## Finding a wanted formation energy among crystals that contain sodium

Target: a formation energy of -2.2116 eV/atom, within 0.0800 eV/atom. The candidates are 12 crystals that contain sodium. Their formation energy is calculated one by one with r2SCAN in VASP.

For each candidate, the volume per atom is known from previous calculations. The table collects these values.

```
candidate	volume per atom (Å³)
Na2CrO4 (Cmcm)	13.5
K3NaTe2O6 (P-3)	18.3
NaTlTe2 (I-4m2)	32.1
Ba3NaN (P6_3/mmc)	43.6
Na2PdF6 (Fm-3m)	12.9
NaIn3Sb2Te2 (P-4m2)	36.9
BaNaVF6 (P312)	16.3
Na2MgC2O6 (R-3)	10.3
Na3ScBr4F2 (I4/mmm)	35.0
NaAgBrCl (R3m)	23.3
NaSrP (half-Heusler)	29.0
NaLi3C2O6 (C2/m)	10.1
```

Earlier results for crystals that contain sodium show a trend. Those with a larger volume per atom mostly have a higher formation energy. This guides the choice. The rule applies only to crystals that contain sodium.

The search starts with NaAgBrCl. The result is -1.2778 eV/atom. The result is above the target. So a crystal with a smaller volume per atom comes next: Na2PdF6, at 12.9 Å³. It yields -2.1727 eV/atom. The match is found. The search ends here, after two runs.